### Lattice parameter c of YAl2InN4 (P-42m) as a function of share of N replaced by C

At which share of N replaced by C does the lattice parameter c of YAl2InN4 (P-42m) reach 4.932 Å, within 0.002 Å? PET-OMat-S calculations in UPET 0.3.1 are used to find out. Only 0, 6.25, 12.5 and 25 % can be used as settings for the runs.

Starting from 0 % gives 4.888 Å. Since the first run, at the extreme setting, came out too low, the search can only move in one direction. 6.25 % comes next and gives 4.898 Å. By a linear estimate, the target lies at about 27.5 %. The next run uses 25 %, the nearest available, and gives 4.933 Å. With the result this close to 4.932 Å, within the tolerance, no further runs are needed. The search took three runs.